Setting the lattice parameter b of GaInSbAs (Pmm2) by varying the pressure

Which pressure gives GaInSbAs (Pmm2) a lattice parameter b of 4.28 Å, within 0.01 Å? We address this with PET-OMat-S calculations in UPET 0.3.1. Calculations are available only at 0, 1.5, 3, 4.5 and 6 GPa.

Our first run uses 0 GPa and returns 4.40 Å. The result to date is too high. The next step follows from the fact that pressure usually shortens the lattice parameters. Setting 3 GPa gives 4.32 Å. We draw a straight line through the last two results. It reaches the target at about 4.5 GPa. At 4.5 GPa, the nearest option, we obtain 4.28 Å. With this result inside the tolerance, the search stops.